A step-by-step screen of crystals that contain phosphorus for a wanted mean nearest-neighbour distance

The task is to pick out, from 10 crystals that contain phosphorus, one that has a mean nearest-neighbour distance of 2.3093 Å within 0.0400 Å. We calculate the mean nearest-neighbour distance for a single candidate at a time with r2SCAN+rVV10, run in the unnamed code.

The following table lists the candidates together with their mean atomic mass, which is already known.

```
candidate	structure	mean atomic mass (u)
BeCdSn2P4	I-4	60.3
ZnPbP2	I-42d	83.6
Pb3BPO3	P6_3/mmc	88.9
BP	P6_3/mmc	20.9
YP5	P2_1/m	40.6
Ga2PN	P-4m2	46.1
In3As2P	P3m1	87.5
PTeH2C8F3	P-1	20.9
Al4As3P	Amm2	45.5
PH2C8OF3	P-1	13.5
```

Earlier results for crystals that contain phosphorus show that those with a higher mean atomic mass mostly have a larger mean nearest-neighbour distance as well, and we can use this to guide our choice.

For PTeH2C8F3, the first candidate, the result is 1.3622 Å.

The result is too low. Following our rule, we turn to ZnPbP2, which has a higher mean atomic mass of 83.6 u, and obtain 2.4285 Å.

The result is too high. Following our rule, we turn to BeCdSn2P4, which has a lower mean atomic mass of 60.3 u, and obtain 2.3256 Å.

This crystal therefore meets the target of 2.3093 Å within the tolerance, and the search stops after three runs.